**Identifying a crystal of suitable change in volume per atom among point defects in crystals that contain platinum**

To find a change in volume per atom of 3.010 % within 0.200 % among 11 point defects in crystals that contain platinum, the candidates are calculated one by one with PBE+D3(BJ) in VASP 6.6.1. Earlier calculations provide the distance to the site's neighbours for all candidates. These values are collected below.

| candidate | crystal structure | defect | mean distance to neighbours (Å) |
|---|---|---|---|
| Pt2TeS3 | P3m1 | As-doped, cell of 24 atoms | 2.54 |
| Zr2Pt3Se7S3 | P3m1 | 14.3% As | 2.48 |
| TiPt2Se6 | P-3m1 | P-doped, cell of 36 atoms | 2.38 |
| PtSeS | P2_1/m | 25% P | 2.40 |
| PtSnTe4 | P2/m | In-doped, cell of 24 atoms | 2.97 |
| ZrPtS4 | P3m1 | 2.78% Cl | 2.68 |
| Pt2Te2SeS | P3m1 | I-doped, cell of 24 atoms | 2.76 |
| Pt5Te4Se5S | Cm | 10% Sb | 2.88 |
| Pt3Te2Se4 | P3m1 | Nb-doped, cell of 36 atoms | 2.69 |
| Zr2Pt3Se8S2 | P-3m1 | Br-doped, cell of 45 atoms | 2.84 |
| TaPtSeS3 | P3m1 | N-doped, cell of 24 atoms | 2.11 |

Within point defects in crystals that contain platinum, earlier results link a larger distance to the site's neighbours to a larger change in volume per atom in most cases. The candidates are chosen accordingly. The first candidate is N-doped TaPtSeS3, with a change in volume per atom of -2.478 %. This result is too low, so the next candidate has a larger distance to the site's neighbours: Nb-doped Pt3Te2Se4, with 2.69 Å. It gives 1.719 %. A linear estimate from the last two results puts the target near a distance to the site's neighbours of 2.87 Å. The nearest remaining candidate is Pt5Te4Se5S with 10% Sb (2.88 Å), which yields 3.015 %. This crystal fulfils the condition, which concludes the search.